**Mean nearest-neighbour distance of NaBiS2 (R-3m) as a function of biaxial strain in the (0001) plane**

For NaBiS2 (R-3m), which biaxial strain in the (0001) plane gives a mean nearest-neighbour distance of 2.858 Å within 0.002 Å? Calculations with PET-MAD-S 1.6 in UPET decide. The admissible settings are -1.6, -0.8, 0, +0.8 and +1.6 %, and no others.

First run, at +1.6 %: 2.881 Å. It is known that stretching a crystal usually moves its atoms apart. With the value too high, the search moves to 0 %, which gives 2.865 Å. By a straight line through the last two points, the target lies at about -0.70 %. Next run at -0.8 %, the nearest possible setting, gives 2.857 Å. That meets the target of 2.858 Å within the tolerance, so no further run is needed.